Share of V replaced by Hf that gives TiV3Mo8 (P-4m2) the wanted volume per atom

At which share of V replaced by Hf does the volume per atom of TiV3Mo8 (P-4m2) come to 16.509 Å³? The answer is found by calculations with r2SCAN in VASP 6.6.1. A deviation of up to 0.070 Å³ is accepted. Runs are possible only at the following settings: 0, 33.3, 66.7 and 100 %.

The search starts at 0 %. The result is 16.372 Å³. The first run used the setting at one end of the range, and its value is too low. Only settings on one side of it remain. The next run uses 33.3 %. It gives 16.743 Å³. The results for the neighbouring settings 0 % and 33.3 % enclose the target of 16.509 Å³. Both lie outside the tolerance. The workflow reports 0 % as the closest, with 16.372 Å³. A straight line through the two results crosses the target at about 12 %.